The search covered 12 crystals that contain oxygen, and the aim was a density of 6.9 g/cm³, within 0.1 g/cm³. The density was obtained for each candidate in turn with SevenNet-0 in SevenNet. For every candidate, the mean atomic mass had been known beforehand. The values are given below.

| candidate | structure | mean atomic mass (u) |
|---|---|---|
| YCrO3 | R3c | 37.78 |
| Hf2SiSnO8 | I-4m2 | 52.65 |
| Sr2ZrRuO6 | P4/mcc | 46.35 |
| Li4Mg2SiGeO8 | Pm | 19.07 |
| Zr2HfGeO8 | P-4m2 | 46.80 |
| MgZr2PbO6 | R3m | 50.99 |
| SiGeN2O | Cm | 28.95 |
| Ba2ZrTiO6 | Pmm2 | 50.97 |
| ZnCdSn2O4 | P4/mmm | 59.90 |
| Mg2ZnCdSn4O12 | Pm | 44.66 |
| BaSrNb2O6 | P4/mmm | 50.68 |
| CaZnO2 | P-4m2 | 34.36 |

Among crystals that contain oxygen, a higher mean atomic mass had mostly gone with a higher density in earlier results. The choice of candidates followed this trend.

A first calculation, for SiGeN2O, gave a density of 3.7 g/cm³. As the value was below the target, ZnCdSn2O4 was calculated next, having a higher mean atomic mass, 59.90 u. It gave 6.9 g/cm³. This result met the target of 6.9 g/cm³ within the tolerance, so the crystal sought had been identified after two runs.